We seek the share of Se replaced by Te that brings the lattice parameter c of Cd4SeS3 (P3m1) to 13.889 Å, within 0.010 Å, using PBEsol calculations in VASP 6.6.1. Runs can be made only at 0, 33.3, 66.7 and 100 %.

Run 1 (0 %): 13.611 Å.
The starting setting was at one end of the range, and it fell short. Hence only settings on the opposite side are left, and 33.3 % is tried next, giving 13.695 Å.
The step helped but fell short. Going further, to 100 %, gives 13.894 Å.
The target is 13.889 Å, and this result is within the tolerance. Total: three runs.

Table of runs, in the order performed:

| share replaced (%) | c (Å) |
|---|---|
| 0 | 13.611 |
| 33.3 | 13.695 |
| 100 | 13.894 |